### Setting the minimum direct gap of In2Ge2O7 (Fd-3m) by varying the biaxial strain in the (110) plane

Which biaxial strain in the (110) plane gives In2Ge2O7 (Fd-3m) a minimum direct gap of 3.312 eV, allowing 0.010 eV? The answer comes from calculations with GLLB-SC, run in GPAW. The geometries are those obtained by relaxing each crystal with r2SCAN. Runs can only be done at -1, -0.5, 0, +0.5 and +1 %. Nothing in between is available.

The search begins at 0 %, with a result of 3.391 eV. With the value too high and no trend from one run, the next calculation at -1 % gives 3.467 eV. A straight line through the two latest runs crosses the target at about +1.04 %. The run at +1 %, nearest to this, gives 3.242 eV. The linear estimate from the last two runs puts the target near +0.38 %. We run at +0.5 %, the closest setting, and obtain 3.316 eV. This meets the tolerance, which ends the search after four runs.